We looked for the strain along [111] under uniaxial stress that brings the uniaxial stress of LiZnN (half-Heusler) to 0.99 GPa, with a tolerance of 0.20 GPa, using PET-OMat-S+D3(BJ) in UPET. Only the settings -1, -0.5, +0.5 and +1 % were possible for the runs.

We started at -1 % and got -2.00 GPa.

Since more stretching needs more tensile stress and our value was too low, it made sense to try -0.5 % next. That run gave -1.00 GPa.

Drawing a straight line through the last two results puts the target near +0.49 %, so we ran the closest available setting, +0.5 %, and got 0.88 GPa.

This meets the target of 0.99 GPa within the tolerance, which ends the search.